The search concerns 11 crystals that contain phosphorus, of which one with a volume per atom of 17.654 Å³ (within 0.400 Å³) is wanted. Each volume per atom is calculated separately with SCAN in VASP. Values of the mean atomic mass are known for all candidates and are summarised below.

```
candidate        mean atomic mass (u)
ScP2 (P6/mmm)                   35.63
AlTlAsP (R3m)                   84.31
KPTeH2O3 (Cm)                   30.96
Al2AsP (P3m1)                   39.96
AlSbP2 (R3m)                    52.67
NiP2 (Pa-3)                     40.21
Al6Sb3As2P (Cm)                 59.00
Zr3P4 (I-43d)                   56.80
GaAlP2 (P-4m2)                  39.66
AlIn2P3 (I-4m2)                 58.26
In4SbP3 (Amm2)                  84.25
```

The choice is guided by earlier results for crystals that contain phosphorus, in which those with a higher mean atomic mass mostly have a larger volume per atom.

The first candidate is NiP2, for which a volume per atom of 13.230 Å³ is obtained. The value lies below the target. The next candidate, Zr3P4, has a higher mean atomic mass (56.80 u) and yields 17.436 Å³. The crystal sought is thus found after two runs.